Among 15 crystals of space group P2_1/m, I looked for one with a formation energy of -2.1150 eV/atom (within 0.0800 eV/atom), calculating the candidates one after another with rev-vdW-DF2 in VASP. The candidates and their mean nearest-neighbour distances, as obtained in earlier calculations, are as follows:

\begin{tabular}{lr}
\hline
candidate & mean nearest-neighbour distance (Å) \\
\hline
Ge4Sb3Br3 & 2.67 \\
Sn2SeS & 2.70 \\
MoO3 & 1.77 \\
PdSeO3 & 1.81 \\
MgSnO2 & 2.04 \\
W2SeS3 & 2.44 \\
WMoTe3Se & 2.64 \\
Sn3SO6 & 1.84 \\
ReMoS4 & 2.39 \\
Si4Sb3Br3 & 2.50 \\
WMoSe3S & 2.48 \\
CrCoS2Br2 & 2.34 \\
SrSnO2 & 2.16 \\
GeSnSeS & 2.56 \\
Ge3SnSe4 & 2.67 \\
\hline
\end{tabular}

Among crystals of space group P2_1/m, earlier results indicate that a larger mean nearest-neighbour distance usually goes with a higher formation energy. That trend is used to guide the search.

For the first candidate, WMoSe3S, the calculated formation energy is -0.7104 eV/atom. As the result lies above the target, the search continues with Sn3SO6, where the mean nearest-neighbour distance is smaller at 1.84 Å, and obtains -1.4904 eV/atom. The result is too high, so a crystal whose mean nearest-neighbour distance is smaller comes next. That is MoO3 (1.77 Å), which gives -2.0822 eV/atom. Since this meets the target value -2.1150 eV/atom, the search is finished.